Screening crystals of three elements by band gap

Our search covers 10 crystals of three elements. The target is a band gap of 2.1 eV with a tolerance of 0.1 eV. Each step is one calculation with rev-vdW-DF2 in Quantum ESPRESSO. A different method, PBE, was used to relax the structures first. We start from what is known. The following table lists the mean atomic mass of each candidate.

```
candidate,structure,mean atomic mass (u)
TiTaC2,R-3m,63
ZrHfO4,P-4m2,56
Nb3CN2,Immm,53
Mg3Se2S,P3m1,44
SiGe5Sb8,Pm,98
Al3RuW,I4mm,73
Ga3AlN4,P3m1,37
Ba3BiN,P6_3/mmc,127
ScTaO4,P2_1,48
InPS3,Immm,48
```

Among crystals of three elements, a higher mean atomic mass has mostly gone with a smaller band gap in earlier results. This helps us decide which candidate to try.

Our first calculation is for TiTaC2. The band gap is 0.0 eV. Too low. To bring the value up, we move to a lower mean atomic mass. The next candidate is Ga3AlN4 with 37 u, and it gives 2.1 eV. This crystal meets the target of 2.1 eV. The search took two runs.